### The pressure at which Cd (hcp) reaches a target density

At which pressure does the density of Cd (hcp) reach 9.196 g/cm³, within 0.040 g/cm³? This is answered by calculations with PBEsol in VASP. We can perform runs at 0, 2, 4 and 6 GPa, but at no other settings.

At 0 GPa, the starting point, the calculation gives 8.932 g/cm³. The value so far is too low. Since pressure raises the density, the next run moves to 4 GPa, which gives 9.461 g/cm³.

A linear estimate from the last two points puts the target near 2.0 GPa, so the run is made at 2 GPa, the closest setting available, and gives 9.220 g/cm³. This value satisfies the tolerance, so the protocol stops at this point.